To find the strain along [001] under uniaxial stress at which Mg2AsP7 (P1) has a band gap of 0.45 eV (within 0.01 eV), I ran a series of TPSS calculations with VASP. The crystal structures were relaxed beforehand with HSE06. The choice is restricted to -3, -2, -1 and 0 %, since those are the only settings at which runs can be made.

At 0 %, the first result is 0.51 eV.

The first run used the setting at the very end of the range, and its result was too high, so the search continued with the settings on the only side left, beginning with -2 %. It gave 0.45 eV.

That is within the tolerance of the target, so the search stops here.